The question is at which pressure the Fermi velocity of NiSi2 (fluorite) reaches 6.58 ×10⁵ m/s, within 0.04 ×10⁵ m/s. It is answered by PBE calculations in GPAW. Only the settings 0, 4, 8, 12 and 16 GPa can be used for the runs.

First, 0 GPa is tried. This gives 6.83 ×10⁵ m/s. Too high a value was returned by the first run, made at an extreme setting. This left settings on a single side, of which 8 GPa was taken next. It gave 6.51 ×10⁵ m/s. With the target between the values at 0 GPa and 8 GPa, 4 GPa is chosen. This yields 6.69 ×10⁵ m/s. No available setting gives a result within the tolerance. The target of 6.58 ×10⁵ m/s lies between the results for the neighbouring settings 4 GPa and 8 GPa, but neither result is close enough. The closest is 8 GPa, with 6.51 ×10⁵ m/s. A straight line between the two results reaches 6.58 ×10⁵ m/s at about 6.4 GPa.